The question here is at which biaxial strain in the (010) plane the volume per atom of ZrTiO4 (P2/c) reaches 10.79 Å³, within 0.01 Å³. We answer it with SevenNet-l3i5 calculations in SevenNet. Runs can only be done at the following settings: -3, -2, -1 and 0 %.

The first run, at 0 %, gives 11.01 Å³. Running −1 % next gives 10.95 Å³. The choice of side comes from the fact that stretching a crystal usually gives it more volume, and the value before it was too high. Drawing a straight line through the last two results puts the target near −3.7 %. We run the closest setting, −3 %, and get 10.78 Å³. That lands within the tolerance, so we are done after three runs.